**Matching the density of states near the Fermi level to a target across crystals that contain tin**

The goal is a density of states near the Fermi level of 0.42 states/eV per atom, to within 0.01 states/eV per atom, among 9 crystals that contain tin. Candidates are calculated one after another with PBE+SOC in GPAW. Geometries come from an earlier relaxation with PBE.

The candidates and their known mean atomic mass:

```
candidate             mean atomic mass (u)
CaCdSn2 (P4/mmm)                        97
Mg2Sn (antifluorite)                    56
Ni3Ag3Sn2 (P-4m2)                       92
ZrSnSe4 (P-4m2)                         88
Pd6SiGeSn (P-6)                         95
Si2Ge2SnC (Cm)                          55
Si3GeSn4 (Pm)                           79
InAgSn (P3m1)                          114
Pt6SiGeSn (P-6)                        154
```

Guide for the choice: in earlier results for crystals that contain tin, the density of states near the Fermi level was mostly higher where the mean atomic mass was higher. The first candidate is Mg2Sn, with a density of states near the Fermi level of 0.10 states/eV per atom. Since that is too low, InAgSn, with a higher mean atomic mass of 114 u, is next. Result: 0.44 states/eV per atom. The result is above the target. We move to a lower mean atomic mass and take CaCdSn2 (97 u), which gives 0.42 states/eV per atom. The crystal fits the target 0.42 states/eV per atom. The search is finished.